The Fermi velocity of 11 crystals of space group I4/mmm is calculated one candidate after another with LDA in SIESTA 5.4.2, until one is within 0.1 ×10⁵ m/s of 3.3 ×10⁵ m/s. Structural relaxation had been carried out beforehand with PBE. The table lists the mean atomic mass of the candidates, which is already available.

| candidate | mean atomic mass (u) |
|---|---|
| Mn2Au | 102.28 |
| TiAl2Co | 40.19 |
| TiAl2Ir | 73.51 |
| Ni2Pd | 74.60 |
| TiAl2Rh | 51.19 |
| Fe2PdPt | 103.30 |
| Ni2PdPt | 104.72 |
| Ti2Pd | 67.38 |
| TiAl2Ni | 40.13 |
| Co2Au | 104.95 |
| TaNbRu2 | 119.00 |

For crystals of space group I4/mmm, earlier results indicate that the Fermi velocity is mostly higher when the mean atomic mass is higher. This rule guided the next choice. The first candidate is Ni2PdPt, with a Fermi velocity of 2.4 ×10⁵ m/s. Because the result is too low, TaNbRu2 is calculated next, as its mean atomic mass of 119.00 u is higher. It gives 4.1 ×10⁵ m/s. A straight line through the last two results puts the target at a mean atomic mass of about 112.28 u. Of the crystals left, Co2Au comes nearest, at 104.95 u, and gives 3.3 ×10⁵ m/s. Since the result agrees with 3.3 ×10⁵ m/s, this crystal is the one that was looked for.